Which of 12 crystals that contain tellurium has a band gap of 0.71 eV, within 0.10 eV, is determined with GLLB-SC in GPAW 26.7.0, the band gap being calculated for one candidate at a time. The geometries were taken from an earlier relaxation with r2SCAN. Known values of the mean atomic mass are given for all candidates in the following table.

```
candidate	structure	mean atomic mass (u)
Cd4TeSe2S	P3m1	95.9
Cd6TeSe4S	Cm	95.8
Zn3PbTe2Se2	Pm	102.1
Ca2MgTe3	Cc	81.2
MgZn5Te6	Pmm2	93.1
Zn4Te3Se	I-42m	90.4
ZnCd5Te6	P3m1	116.1
Ca2MgTe3	P-3m1	81.2
Zn2BeCdTe2Se2	Cmm2	83.2
Cd3Pb9Te6Se4S2	C2/m	139.5
Zn5HgTe6	P3m1	107.8
Pb4TeSe3	Pm-3m	149.2
```

It is known from earlier results for crystals that contain tellurium that the band gap is mostly smaller when the mean atomic mass is higher. The search is directed accordingly. As the first candidate, Ca2MgTe3 (P-3m1) is calculated, and its band gap comes out as 3.26 eV. Too high a value is obtained, so the search moves to a higher mean atomic mass. For ZnCd5Te6, with 116.1 u, the result is 1.27 eV. As the value is too high, Cd3Pb9Te6Se4S2 is calculated next, its mean atomic mass being higher at 139.5 u. The result is 1.13 eV. This is too high, so a crystal with a higher mean atomic mass is taken next: Pb4TeSe3, with 149.2 u. It gives 0.76 eV. A value of 0.76 eV is obtained for Pb4TeSe3, which meets the target. In total, four runs were made.